Worked example: tuning the volume per atom of ZnBeCd2Se4 (Pm) through the biaxial strain in the (100) plane

The task in this exercise is to find the biaxial strain in the (100) plane that brings the volume per atom of ZnBeCd2Se4 (Pm) to 25.856 Å³, to within 0.040 Å³, using revPBE as implemented in SIESTA. Calculations are available only at the following settings: -0.75, 0, +0.75 and +1.5 %.

We begin at -0.75 % and obtain 25.544 Å³. Recall that stretching a crystal usually gives it more volume. The value so far being too low, the next run takes +0.75 %, and the result is 26.055 Å³.

Drawing a straight line through the last two points gives an estimate of about +0.17 %. We run the nearest setting, 0 %, and get 25.853 Å³. This is within the tolerance, so the search ends.